I searched for the pressure that gives CdS (zinc blende) a band gap of 1.56 eV, accepting a deviation of 0.01 eV. All runs used r2SCAN with VASP. Calculations can only be run at the following settings: 0, 2, 4 and 8 GPa.

At 0 GPa, the calculation gives 1.53 eV.

An extreme setting was used first, and the value it produced is too low. The remaining options are all on one side, so the next run is at 4 GPa, with the result 1.66 eV.

The next setting, 2 GPa, lies between 0 GPa and 4 GPa, whose results bracket the target. It gave 1.60 eV.

Between 0 GPa and 2 GPa, two adjacent settings, the result passes the target of 1.56 eV, but neither lies within the tolerance. The search therefore concludes without a match. The nearest result is that of 0 GPa, at 1.53 eV, and a straight line between the two results suggests the target would be reached at approximately 0.9 GPa.